Calculations with r2SCAN in the unnamed code are run on 14 crystals of space group P3m1, one after the other, until one has a longitudinal speed of sound of 5.065 km/s within 0.100 km/s. For each candidate, the mean nearest-neighbour distance from earlier calculations is shown in the table.

<table>
<tr><th>candidate</th><th>mean nearest-neighbour distance (Å)</th></tr>
<tr><td>Hf2NbCN2</td><td>2.2279</td></tr>
<tr><td>TaVMoP3</td><td>2.4330</td></tr>
<tr><td>GaIn2P3</td><td>2.4558</td></tr>
<tr><td>Al3GaIn2As6</td><td>2.4871</td></tr>
<tr><td>ScAgS2</td><td>2.5110</td></tr>
<tr><td>GaIn2As3</td><td>2.5470</td></tr>
<tr><td>Al2RhIr</td><td>2.4895</td></tr>
<tr><td>ZrNbN</td><td>2.2236</td></tr>
<tr><td>AlIn2AsP2</td><td>2.4794</td></tr>
<tr><td>AlCuIr2</td><td>2.5853</td></tr>
<tr><td>CdHg2Se3</td><td>2.6676</td></tr>
<tr><td>GaIn2N3</td><td>2.0468</td></tr>
<tr><td>Zn2Hg2SeS3</td><td>2.4194</td></tr>
<tr><td>Ta2NbVC2</td><td>2.1429</td></tr>
</table>

For crystals of space group P3m1, a larger mean nearest-neighbour distance mostly goes with a lower longitudinal speed of sound. The choice of candidate follows this.

First candidate: Ta2NbVC2. Result: 6.162 km/s. The value is above the target, so we pick a larger mean nearest-neighbour distance. Hf2NbCN2 has 2.2279 Å and gives 6.633 km/s. Contrary to the rule of thumb, the result for Hf2NbCN2 moved away from the target. The mean nearest-neighbour distance is not the only factor here. We go on. To bring the value down, a crystal with a larger mean nearest-neighbour distance is chosen. This is AlIn2AsP2 (2.4794 Å), which gives 5.209 km/s. Linear estimate: a mean nearest-neighbour distance of about 2.5048 Å. Nearest candidate left: ScAgS2, with 2.5110 Å. Result: 4.856 km/s. Too low. Next is Al3GaIn2As6, whose mean nearest-neighbour distance is smaller at 2.4871 Å. The result is 5.036 km/s. This meets the target of 5.065 km/s. The search ends here.